Crystals with the cubic perovskite structure that contain oxygen screened for a given net spin moment per atom

Among 8 crystals with the cubic perovskite structure that contain oxygen, one with a net spin moment per atom of 0.613 μB, within 0.009 μB, was sought. Each candidate was calculated in turn with PBE in Quantum ESPRESSO 7.5. The table below lists the density of states near the Fermi level of each candidate, taken from earlier calculations.

| candidate | DOS within 0.2 eV of the Fermi level (states/eV per atom) |
|---|---|
| YFeO3 | 0.49 |
| MgCrO3 | 0.74 |
| SrFeO3 | 0.22 |
| BiFeO3 | 0.50 |
| GaFeO3 | 0.36 |
| YVO3 | 0.65 |
| LaFeO3 | 0.45 |
| InFeO3 | 0.46 |

For crystals with the cubic perovskite structure that contain oxygen, a higher density of states near the Fermi level had mostly gone with a smaller net spin moment per atom in earlier results, and this was used to decide which candidate to try.

The search began with MgCrO3, which gave 0.399 μB. This was too low, so a crystal with a lower density of states near the Fermi level came next: BiFeO3, whose density of states near the Fermi level was 0.50 states/eV per atom. It gave 0.615 μB. The crystal sought had been found, after two runs.